Which of 13 crystals that contain selenium has a density of 6.2 g/cm³, within 0.2 g/cm³? The density is calculated with PBE+D3(BJ) in VASP, one candidate at a time.

Candidates with their known mean atomic mass:

```
candidate,mean atomic mass (u)
Pt2TeSe2S (Pm),118
W2Se (P4/nmm),149
NbPt3Se2S6 (P2/m),86
GaSbTeSe2 (Pm),95
NbSn3SeS7 (P3m1),63
SbAsSe3 (Pnma),87
Bi4Te5Se (Cm),155
Mo4TeSeS6 (Pm),65
NbW3SeS7 (P3m1),79
TiTaSe2S2 (C2/m),75
GeSeS (C2/m),61
GaAuSeS (P3m1),94
TaNbPdSe6 (Cm),95
```

Guide: for crystals that contain selenium, earlier results show a higher density mostly where the mean atomic mass is higher.

The first candidate is NbW3SeS7, with a density of 7.3 g/cm³. Above the target, so a lower mean atomic mass is needed: Mo4TeSeS6, at 65 u, gives 5.9 g/cm³. Below the target, so a higher mean atomic mass is needed: TiTaSe2S2, at 75 u, gives 6.3 g/cm³. This crystal is therefore the answer, found after three runs.